### Screening crystals that contain hafnium for a given value of formation energy

This section searches 12 crystals that contain hafnium for one whose formation energy is −3.1772 eV/atom, within 0.1000 eV/atom. Each candidate is calculated in turn with LDA in VASP. Earlier calculations give the following volume per atom for each of the candidates.

| candidate | structure | volume per atom (Å³) |
|---|---|---|
| Ca4HfSn3O12 | P-1 | 12.1 |
| ZrHf4TiSi2O16 | P-4m2 | 11.4 |
| Mg3Hf3Tl2 | Amm2 | 20.6 |
| Hf2TaWO8 | Cmmm | 11.7 |
| HfSi2 | Cmcm | 15.6 |
| La2HfPbO6 | P2_1/c | 14.9 |
| HfReSe2S2 | P-6m2 | 20.1 |
| HfSnO4 | Cmmm | 12.0 |
| Sr2HfRuO6 | I4/m | 12.4 |
| Hf3SnO8 | C2/c | 10.7 |
| HfSnPb2O6 | P4/mmm | 13.4 |
| Sr2HfNbO6 | I4/m | 12.9 |

Since earlier results for crystals that contain hafnium show a larger volume per atom mostly going with a higher formation energy, the volume per atom is used to guide the choice.

The search starts with Sr2HfRuO6, which gives a formation energy of −3.0164 eV/atom. The result lies above the target. The next candidate therefore has a smaller volume per atom: HfSnO4, at 12.0 Å³, which gives −2.9952 eV/atom. The rule of thumb does not hold for HfSnO4, whose result moved away from the target. Other factors besides the volume per atom play a part, and the search goes on. With the value too high, a candidate with a smaller volume per atom follows. ZrHf4TiSi2O16, whose volume per atom is 11.4 Å³, gives −3.5910 eV/atom. A straight line through the last two results puts the target at a volume per atom of about 11.8 Å³. Of the candidates left, Hf2TaWO8 comes nearest (11.7 Å³), and it gives −3.1696 eV/atom. The crystal therefore meets the condition, and no further candidates need to be checked.